I wanted to know at which strain along [001] under uniaxial stress the minimum direct gap of Zn4SeS3 (Pm) reaches 2.36 eV, within 0.01 eV. I answered this with calculations using r2SCAN in GPAW. The answer has to come from runs at -0.75, 0, +0.75 and +1.5 %, as I cannot run at any other setting.

A first calculation at 0 % gives 2.40 eV. Since the result is too high and one run cannot show the direction, I ran a second calculation at +1.5 %. The result is 2.33 eV. A straight line through the two latest runs points to about +0.86 %. The nearest available setting is +0.75 %, where I obtained 2.36 eV. That result lies close enough to the target of 2.36 eV, and the search stops after three runs.

For reference, I give every run in the table below, in the order of calculation.

```
strain (%)	minimum direct gap (eV)
0	2.40
1.5	2.33
0.75	2.36
```